## Which pressure brings the lattice parameter a of GeSb2Te2Se2 (R-3m) to a set value?

The task is to find the pressure at which GeSb2Te2Se2 (R-3m) has a lattice parameter a of 3.9976 Å, within 0.0060 Å. Calculations with PBEsol in VASP 6.6.1 provide the answer. You can run the calculation only at 0, 1, 2, 3 and 4 GPa.

At 0 GPa, the first calculation yields 4.1177 Å.
So far the result is too high. We know that pressure usually shortens the lattice parameters. This tells us which side to search, and the next run uses 1 GPa, which gives 4.0888 Å.
The last two runs, joined by a straight line, suggest about 4.2 GPa. The closest available choice is 4 GPa, and it yields 4.0009 Å.
This lies within the tolerance, so the search stops.

All runs from the steps above appear in the next table, in the order in which they were made.

```
pressure (GPa)   a (Å)
0               4.1177
1               4.0888
4               4.0009
```